## Search among crystals that contain magnesium for a crystal with a specified minimum direct gap

We searched 12 crystals that contain magnesium for a crystal whose minimum direct gap equals 2.009 eV to within 0.090 eV, calculating one candidate at a time with optB88-vdW in SIESTA 5.4.2. Before the properties were calculated, each structure had been relaxed at the PBEsol level. Known values of the mean atomic mass for all candidates were as follows.

<table>
<tr><th>candidate</th><th>mean atomic mass (u)</th></tr>
<tr><td>MgSnO3 (R-3)</td><td>38.20</td></tr>
<tr><td>Mg5Cd2O7 (R-3m)</td><td>32.74</td></tr>
<tr><td>Mg5Zn2O7 (R-3m)</td><td>26.02</td></tr>
<tr><td>MgTiO3 (R-3)</td><td>24.03</td></tr>
<tr><td>MgZnHg3Te5 (Imm2)</td><td>132.95</td></tr>
<tr><td>MgZn3Se2S2 (P3m1)</td><td>55.31</td></tr>
<tr><td>Ba2MgHgO4 (P4/mmm)</td><td>70.44</td></tr>
<tr><td>MgCd2SeS2 (P3m1)</td><td>65.37</td></tr>
<tr><td>MgGa3InCdO8 (R3m)</td><td>42.05</td></tr>
<tr><td>Mg5Hg2O7 (R-3m)</td><td>45.34</td></tr>
<tr><td>MgCr2O4 (I4_1/amd)</td><td>27.47</td></tr>
<tr><td>Mg3TeSeS (P3m1)</td><td>51.92</td></tr>
</table>

Earlier results for crystals that contain magnesium showed that those with a higher mean atomic mass mostly had a smaller minimum direct gap. This guided the choice of candidates.

A first calculation for MgZnHg3Te5 yielded a minimum direct gap of 0.280 eV. As the last result was too low, the search moved to a lower mean atomic mass and took Ba2MgHgO4 (70.44 u), giving 1.411 eV. According to a linear estimate, the target corresponded to a mean atomic mass of about 37.39 u. The next candidate was MgSnO3 (38.20 u), which gave 2.912 eV. Fitting a straight line to the last two points gave a mean atomic mass of roughly 57.60 u for the target. The candidate nearest to this, MgZn3Se2S2 (55.31 u), gave 1.789 eV. The straight line through the previous two results reached the target at a mean atomic mass of about 51.96 u. Among those left, Mg3TeSeS was nearest, at 51.92 u, and its result was 1.587 eV. With Mg3TeSeS, the value departed from the target, contrary to the guide. Since the mean atomic mass was evidently not the only influence, more candidates were tried. Since the value fell short of the target, the next candidate had a lower mean atomic mass. This was MgGa3InCdO8 (42.05 u), which gave 1.986 eV. This matched the target of 2.009 eV within the tolerance, so this crystal was the one being looked for.